This section follows a search among 15 crystals of four elements for a transverse speed of sound of 2.11 km/s, within 0.07 km/s, in which the candidates are calculated one at a time with PBEsol in SIESTA 5.4.2. For each of the candidates, the volume per atom has been determined in previous calculations. The values are as follows.

| candidate | volume per atom (Å³) |
|---|---|
| GaCu2BS4 (I-42m) | 16.14 |
| Cs2NaYCl6 (Fm-3m) | 30.00 |
| RbKSn2O3 (R-3m) | 22.18 |
| BaSrBiCl (P4/mmm) | 36.72 |
| Zn2NiCuS8 (P-1) | 15.77 |
| ZnCd3Te2Se2 (P3m1) | 29.93 |
| GaInSbP (Pmm2) | 27.34 |
| LaCoSeO2 (Pmm2) | 15.51 |
| LiInPtSn (F-43m) | 17.96 |
| Li2InPTe (P4/mmm) | 21.61 |
| MgZnGa4O8 (F-43m) | 10.55 |
| Rb2NaYCl6 (Fm-3m) | 29.29 |
| Mg2SiSnAs4 (I-4) | 25.75 |
| CaLi4CdSn2 (R-3m) | 19.59 |
| MgCd2SeS2 (P3m1) | 25.45 |

Earlier results for crystals of four elements show that those with a larger volume per atom mostly have a lower transverse speed of sound. This guides the choice among the candidates. For the first candidate, MgCd2SeS2, the transverse speed of sound is found to be 1.93 km/s. To raise the result, a crystal with a smaller volume per atom is chosen, namely Li2InPTe at 21.61 Å³, and it yields 2.12 km/s. This is the crystal that was sought, and the search ends here.